The aim here is to identify, among 9 crystals that contain oxygen, a crystal whose Young's modulus equals 251 GPa within 8 GPa. Candidates are calculated one after another with PBEsol in VASP.

The candidates, together with their formation energies from earlier calculations, are listed below.

```
candidate          structure  formation energy (eV/atom)
WPbO4                 I4_1/a                     -1.9469
PbTiO3                  P4mm                     -2.4171
HfO2                  rutile                     -3.6321
ZnCdO2                   R3m                     -1.2012
CaSnO3      cubic perovskite                     -2.1906
Mg2ZnCdSO3                Pm                     -1.7181
ScAl3O6                   R3                     -3.2275
BaSrZr2O6             P4/mmm                     -3.3795
BaGeO3                  Amm2                     -2.1930
```

In earlier results for crystals that contain oxygen, the formation energy and the Young's modulus mostly move in opposite directions, those with a higher formation energy having a lower Young's modulus. This serves as a guide to the choice.

The first candidate is PbTiO3, for which the Young's modulus comes out as 118 GPa. This result is too low, so a crystal with a lower formation energy is taken next: BaSrZr2O6, with a formation energy of -3.3795 eV/atom. It gives 239 GPa. A linear estimate from the last two results suggests a formation energy of roughly -3.4749 eV/atom. Among the candidates left, HfO2 (-3.6321 eV/atom) is nearest, and its calculation yields 277 GPa. The search concluded without a result after three runs. Taken together with the guiding criterion, the computed values indicate a formation energy between -3.6321 eV/atom and -3.3795 eV/atom for the sought crystal, but no untried candidate lies within that range. Of the crystals studied, BaSrZr2O6 came nearest, with 239 GPa.